## Finding the pressure that gives Ba2TiSnO6 (P4/mmm) the wanted band gap

We look for the pressure that gives Ba2TiSnO6 (P4/mmm) a band gap of 1.95 eV, within 0.01 eV, using PBE calculations in VASP 6.6.1. Runs can only be set up at the following settings: 0, 3, 6, 9 and 12 GPa.

We start at 0 GPa and obtain 1.76 eV. Since the starting setting was an extreme one and its result came out too low, the search can only move in one direction. Trying 6 GPa gives 1.88 eV. Taking a straight line through the last two points, the target falls at about 9.5 GPa. Running at the nearest setting, 9 GPa, gives 1.92 eV. The last two runs, joined by a straight line, point to about 11.2 GPa. At 12 GPa, the nearest setting available, the result is 1.95 eV. This result lies within the tolerance, and the search ends here.